For Si2SnC3 (P3m1), the density is to be brought to 4.94 g/cm³, within 0.01 g/cm³, by choosing the biaxial strain in the (0001) plane. Calculations with PET-OMAD-S in UPET at different settings settle the question. Here the available settings are -3, -2, -1 and 0 %, and results exist for no others.

The first run, at 0 %, gives 4.69 g/cm³.

The result up to now is too low. It is known that stretching a crystal usually lowers its density, so the setting should be changed in that sense, and we therefore try −2 %, obtaining 4.86 g/cm³.

Drawing a straight line through the last two results, we expect the target near −2.9 %. We therefore run at −3 %, the closest available setting, and obtain 4.94 g/cm³.

The result agrees with 4.94 g/cm³ to within the tolerance, and no further runs are needed.